Searching among crystals that contain lanthanum for a chosen band gap

The task is to pick, from 12 crystals that contain lanthanum, a crystal with a band gap of 3.43 eV within 0.10 eV. We calculate the band gap with revTPSS in VASP 6.6.1, one candidate at a time. All structures were first relaxed with r2SCAN and then used as they were. The mean atomic mass of each candidate is already known and is listed below.

| candidate | mean atomic mass (u) |
|---|---|
| NaLaZr2O6 (P4/mmm) | 44 |
| NaLaHf2O6 (P4/mmm) | 61 |
| La2MnAlSe6 (Fm-3m) | 83 |
| LaAl2BiO6 (P4_2/mcm) | 50 |
| NaLaSi2O6 (P4/mmm) | 31 |
| NaLaTi2O6 (Fm-3m) | 35 |
| LaCu5 (P6/mmm) | 76 |
| NaLaTi2O6 (P4/mmm) | 35 |
| LaHfNO2 (Pmma) | 73 |
| La2Zn6SiPb3 (P-6m2) | 110 |
| LaWB4 (Cmmm) | 61 |
| NaLaPb2O6 (P4/mmm) | 67 |

Earlier results for crystals that contain lanthanum show that those with a higher mean atomic mass mostly have a smaller band gap. This guides the choice of the next candidate. For La2MnAlSe6, the first candidate, the result is 0.00 eV. Since the result is too low, we move to NaLaSi2O6, whose mean atomic mass of 31 u is lower. Its result is 3.39 eV. This is the crystal that was sought, so the search ends here.